This search covers 12 crystals that contain zinc. The target is a minimum direct gap of 0.54 eV, within 0.04 eV. rev-vdW-DF2 calculations in CP2K 2026.2 are run for one candidate at a time. The formation energy of each candidate is known from earlier calculations. The values are listed below.

\begin{tabular}{lr}
\hline
candidate & formation energy (eV/atom) \\
\hline
ZnCdSe2 (R3m) & -0.608 \\
ZnCdSe2 (P-4m2) & -0.618 \\
ZnSnSe2 (P-6m2) & -0.383 \\
ZnHgS2 (P3m1) & -0.502 \\
ZnS (NiAs type) & -0.631 \\
ZnCd3S4 (P3m1) & -0.768 \\
ZnS (wurtzite) & -0.925 \\
ZnCd3Te4 (P3m1) & -0.488 \\
ZnCd3Se4 (P3m1) & -0.598 \\
Zn2Cd2Te3Se (R3m) & -0.445 \\
Zn3Cd2SeS4 (R3m) & -0.776 \\
CdZnS2 (P3m1) & -0.805 \\
\hline
\end{tabular}

Earlier results for crystals that contain zinc show that those with a higher formation energy mostly have a smaller minimum direct gap. This trend guides the choice of candidates. The search begins with ZnCdSe2 (R3m), which gives a minimum direct gap of 0.47 eV. The result falls short of the target. So we choose ZnS (NiAs type), whose formation energy is lower at -0.631 eV/atom. Its result is 1.39 eV. The result exceeds the target. So we choose ZnCdSe2 (P-4m2), whose formation energy is higher at -0.618 eV/atom. Its result is 0.56 eV. This crystal meets the requirement. The search ends after three runs.